### Biaxial strain in its plane as a means of fixing the maximum zone-centre phonon frequency without LO shift of MoTeSe (single layer)

This experiment determines, with PBEsol in VASP, the biaxial strain in its plane at which MoTeSe (single layer) has a maximum zone-centre phonon frequency without LO shift within 0.60 cm⁻¹ of 332.59 cm⁻¹. No setting other than -2.4, -1.2, 0, +1.2 and +2.4 % can be used in the runs.

Run 1, at 0 %, gives 326.96 cm⁻¹. This is too low. As the direction is not yet known, a second run is made at −1.2 %, giving 329.78 cm⁻¹. Drawing a straight line through the two latest results puts the target near −2.4 %, so the next run is at −2.4 %. It gives 332.19 cm⁻¹. The result agrees with the target of 332.59 cm⁻¹ to within the tolerance, so the search is complete after three runs.